This search looks for the biaxial strain in the (0001) plane that brings the minimum direct gap of Ca3LiMgB3N6 (R-3m) to 2.469 eV, to within 0.010 eV, using BLYP in SIESTA 5.4.2. Because runs can only be performed at 0, +1.2, +2.4 and +3.6 %, the question comes down to choosing among these settings.

The first run, at +2.4 %, gives 2.498 eV.

The result lies above the target. To find out which way to go, a second run is made at +1.2 %, and it gives 2.555 eV.

The step took the value further from the target. Trying the other side, at +3.6 %, gives 2.437 eV.

No available setting delivers the target of 2.469 eV within the tolerance. It lies between the results of the neighbouring settings +2.4 % and +3.6 %, of which +2.4 % is closer at 2.498 eV. Drawing a straight line between those two results suggests the target would be met at around +3.0 %.

The table below lists every run described above, in the order in which it was carried out.

```
strain (%),minimum direct gap (eV)
2.4,2.498
1.2,2.555
3.6,2.437
```